### Screening crystals of space group I-4m2 by Grüneisen parameter

The question is which of 15 crystals of space group I-4m2 reaches a Grüneisen parameter of 0.74, within 0.01. I compute the candidates one by one with PBEsol in VASP.

From earlier calculations, I already have the shear modulus for every candidate:

| candidate | shear modulus (GPa) |
|---|---|
| ZnCd2Te3 | 16.6 |
| MgHg2Te3 | 12.9 |
| Al2InP2N | 44.1 |
| LaLuV2O8 | 43.3 |
| GaIn2Sb2P | 26.8 |
| Al2InN3 | 87.9 |
| BeCd2Se3 | 20.8 |
| Zn2CdS3 | 26.9 |
| BeCd2Te2S | 21.0 |
| ZrNiRuSi2 | 98.8 |
| In2BP3 | 40.1 |
| Mg2CdS3 | 17.8 |
| Al2InAs2P | 35.7 |
| Ga2InSbAs2 | 32.0 |
| ScAl2N3 | 69.1 |

I chose candidates with this in mind: among crystals of space group I-4m2, earlier results show that the Grüneisen parameter is mostly larger where the shear modulus is higher. Al2InAs2P comes first, and its Grüneisen parameter is 0.54. The last result falls short, so I turn to Al2InP2N, whose shear modulus of 44.1 GPa is higher. This gives 0.64. Too low, so next comes ScAl2N3 with a higher shear modulus of 69.1 GPa, giving 0.74. It matches the target of 0.74, so the search ends with this crystal.